A target change in volume per atom: choosing among bismuth-doped crystals

The task: among 9 bismuth-doped crystals, find one with a change in volume per atom of −2.1 %, within 0.1 %. Each candidate takes an LDA calculation in GPAW 26.7.0, run one after another.

The table below lists the distance to the site's neighbours of every candidate, taken from earlier calculations.

```
candidate  crystal structure                                                               defect  mean distance to neighbours (Å)
MnCr2S4             I4_1/amd                                           Bi-doped, cell of 28 atoms                             2.57
AgAu2Sn                P-6m2                                           Bi-doped, cell of 32 atoms                             2.86
InMo3Se3              P6_3/m                                           Bi-doped, cell of 28 atoms                             3.30
Cr2CdS4               spinel                                           Bi-doped, cell of 28 atoms                             2.59
Cd2TeSe                 P3m1                                           Bi-doped, cell of 36 atoms                             2.78
Si2Ge                   P3m1                                           Bi-doped, cell of 36 atoms                             2.63
Si4Ge3C                P-43m                                           Bi-doped, cell of 64 atoms                             2.58
Al2CdS4               spinel                                           Bi-doped, cell of 28 atoms                             2.62
SrLi2GeS4              I-42m  Bi-doped, +0.8% biaxial strain in the (001) plane, cell of 32 atoms                             2.53
```

Earlier results show a rule for bismuth-doped crystals: if the distance to the site's neighbours is larger, the change in volume per atom is mostly smaller. The choice follows this rule.

1. Candidate one is Bi-doped Si2Ge, and its change in volume per atom is 1.6 %.
2. The result is above the target, so we move to a larger distance to the site's neighbours. The crystal Bi-doped AgAu2Sn, at 2.86 Å, gives 0.6 %.
3. Too high. We pick a crystal with a larger distance to the site's neighbours, Bi-doped InMo3Se3 (3.30 Å), and get −2.1 %.

That matches −2.1 % closely enough, and we have found our crystal.